To locate the thickness of a film with (010) faces at which Cd3TeSeS (Imm2) attains a minimum direct gap of 1.18 eV within 0.03 eV, we performed PW91 calculations in PySCF 2.15.1 at several settings. Before these calculations, the crystal structures had been relaxed with PBE. Runs are available at 4.4, 6.6, 8.9 and 11.1 Å and at no other setting.

The search opens with a run at 11.1 Å, which gives 1.06 eV. The extreme setting used in the first run produced a value that was too low, which leaves only one side of the range open. The run with 6.6 Å follows and gives 1.25 eV. Because the runs at 6.6 Å and 11.1 Å fall on either side of the target, the next calculation is placed at 8.9 Å, between them, and yields 1.17 eV. Since this falls inside the tolerance, the search ends, after three runs in total.